# Selecting among crystals that contain molybdenum by their density

Using MACE-MPA-0 in MACE 0.3.16, we went through 9 crystals that contain molybdenum one candidate at a time, looking for one with a density of 6.1 g/cm³, within 0.1 g/cm³. The table below gives the mean atomic mass of each candidate, which is known beforehand.

```
candidate   structure  mean atomic mass (u)
HfMoO5         Pmc2_1                    51
ZrCrMoN3         P3m1                    47
MoC2           I4/mmm                    40
Zr4W3MoSi8         Pm                    77
TaMo2CN2         Amm2                    69
Ti4MoN5          R-3m                    36
Nb2MoN3          Immm                    54
ZrTi2MoSi4         Pm                    49
MoAs           I4_1md                    85
```

For crystals that contain molybdenum, earlier results indicate that the density is mostly higher where the mean atomic mass is higher. We rely on this when choosing candidates.

The first candidate is MoC2, with a density of 7.2 g/cm³. This is too high, so we turn to a crystal with a lower mean atomic mass: Ti4MoN5, whose mean atomic mass is 36 u. It gives 6.1 g/cm³. This meets the target of 6.1 g/cm³ within the tolerance, so the search ends with this crystal.